Crystal selection by volume per atom among crystals of three elements

The question is which of 15 crystals of three elements has a volume per atom equal to 12.993 Å³ to within 0.700 Å³. Candidates are calculated one after another with PET-OMat-S, using UPET.

The following table gives the mean atomic mass of every candidate, which is available in advance.

| candidate | mean atomic mass (u) |
|---|---|
| MgZn2N2 (P-3m1) | 36.6 |
| YZn2Si2 (P-3m1) | 55.2 |
| Li8NbO6 (R-3) | 16.3 |
| LiCo2O4 (spinel) | 27.0 |
| ZnGa4Au (Pmn2_1) | 90.2 |
| ReBC (P6_3mc) | 69.7 |
| PtIrSi4 (P4/mmm) | 83.3 |
| In2AuSn2 (C2/c) | 132.8 |
| La4Bi3Sb (Pm-3m) | 163.0 |
| HfSn3O8 (P2/m) | 55.2 |
| V3CrO6 (R3) | 30.1 |
| GaBAs2 (P3m1) | 57.6 |
| TaAl10W (P312) | 52.9 |
| ZrHfSi2 (Pmm2) | 81.5 |
| Mn4SnN4 (P-43m) | 43.8 |

In earlier results for crystals of three elements, crystals with a higher mean atomic mass mostly also had a larger volume per atom, and this is used to direct the search.

For LiCo2O4, the first crystal calculated, the volume per atom comes out as 9.273 Å³. To raise the result, Mn4SnN4 is chosen, whose mean atomic mass is higher (43.8 u). Its value is 13.204 Å³. This crystal is the one sought, and the search ends.